The pressure required for AlSb (zinc blende) to have a minimum direct gap of 1.740 eV, within a tolerance of 0.010 eV, is found through a series of WC calculations in Elk 10.4.9. A relaxation with PBEsol preceded these calculations and supplied the crystal structures. Calculations are available only at the settings 0, 0.5, 1 and 2 GPa.

The search begins at 0 GPa, where the result is 1.465 eV. The value from the first run, made at the end of the available range, is too low. The search accordingly moves to the settings that remain on one side, beginning with 1 GPa, which gives 1.603 eV. A linear estimate from the last two results places the target near 1.99 GPa. The closest setting available, 2 GPa, yields 1.733 eV. With the result inside the tolerance, the search is complete after three runs.